At which thickness of a film with (111) faces does the band gap of Rb2S (antifluorite) come to 1.758 eV, within 0.009 eV? This was answered with PBE calculations in Quantum ESPRESSO 7.5. Runs were possible only at 4.5, 9, 13.6 and 18.1 Å.

Run 1 was made at 4.5 Å and gave 1.606 eV. An initial value below the target, obtained at the limit of the range, left settings on only one side to try. Next was 9 Å: 1.715 eV. The last step went the right way but not far enough, so the next run was at 13.6 Å. It gave 1.756 eV. This was within the tolerance, and the search for 1.758 eV ended after three runs.